The task is to find the pressure that brings the lattice parameter c of TiCo2IrSi4 (Pm) to 5.658 Å within 0.006 Å. I use PBEsol in GPAW for each run. The settings available to me are 0, 4, 8, 12 and 16 GPa, and nothing in between.

My first calculation is at 0 GPa, and the result is 5.692 Å. The result is too high. I know that pressure usually shortens the lattice parameters, so the next setting is 8 GPa. It gives 5.632 Å. From the last two points, a straight line gives roughly 4.5 GPa. The closest setting I can use is 4 GPa, and it gives 5.661 Å. This is within the tolerance, so the search ends here after three runs.